Searching among crystals that contain palladium for a crystal with a chosen maximum atomic spin moment

Calculations at the LAK level in VASP are used here to find, one by one, which of 12 crystals that contain palladium has a maximum atomic spin moment of 1.9 μB, within 0.1 μB. All structures come from an earlier relaxation with PBE.

Earlier calculations already provide density of states near the Fermi level for all candidates, summarised in this table.

```
candidate           DOS within 0.2 eV of the Fermi level (states/eV per atom)
Co5Pd (P-6m2)                                                           0.702
Fe3PdN (Pm-3m)                                                          0.560
Fe2CoNi4Pd (C2/m)                                                       0.394
Ni2Pd (Immm)                                                            1.165
NiPd (R-3m)                                                             0.364
CoPd (WC type)                                                          0.944
Ni3Pd (Cu3Au type)                                                      1.142
MnFePd5Pt (Pmmm)                                                        0.543
NiPd (P4/mmm)                                                           1.120
Fe2Ni3Pd2Ru (Pmm2)                                                      0.481
Ni7Pd (Fm-3m)                                                           0.919
FeCoPd (I4mm)                                                           0.570
```

For crystals that contain palladium, earlier results indicate that maximum atomic spin moment mostly falls where density of states near the Fermi level is higher. The search uses this to pick candidates. The first candidate is Fe2CoNi4Pd, with a maximum atomic spin moment of 3.3 μB. Too high. Next is Co5Pd, whose density of states near the Fermi level of 0.702 states/eV per atom is higher, with a result of 2.0 μB. This crystal is the one that was looked for, and the search ends here.